**Screening crystals with the fluorite structure for a target band gap**

Using PBE+D3 in CP2K, candidates from 10 crystals with the fluorite structure are calculated in turn to find a band gap of 2.8 eV, within 0.2 eV.

Known mean nearest-neighbour distance of the candidates, taken from earlier calculations:

| candidate | mean nearest-neighbour distance (Å) |
|---|---|
| SiO2 | 1.980 |
| ZnF2 | 2.192 |
| CaH2 | 2.304 |
| SrF2 | 2.531 |
| CaF2 | 2.385 |
| CdF2 | 2.368 |
| CaCl2 | 2.909 |
| BaF2 | 2.701 |
| CeO2 | 2.360 |
| CaBr2 | 3.095 |

Earlier results for crystals with the fluorite structure show that those with a larger mean nearest-neighbour distance mostly have a larger band gap. This guides the choice.

CaH2 is calculated first and gives 0.0 eV. Since the value is too low, BaF2 is tried next for its larger mean nearest-neighbour distance of 2.701 Å. It gives 6.7 eV. Linear estimate from the last two results: a mean nearest-neighbour distance of about 2.470 Å. Next is SrF2 (2.531 Å), the closest left, with 6.8 eV. Contrary to the rule of thumb, SrF2 moved away from the target, so the mean nearest-neighbour distance is not all that matters. The search continues. Since the value is too high, CdF2 is tried next for its smaller mean nearest-neighbour distance of 2.368 Å. It gives 2.9 eV. Close enough to 2.8 eV, so this crystal is the one looked for.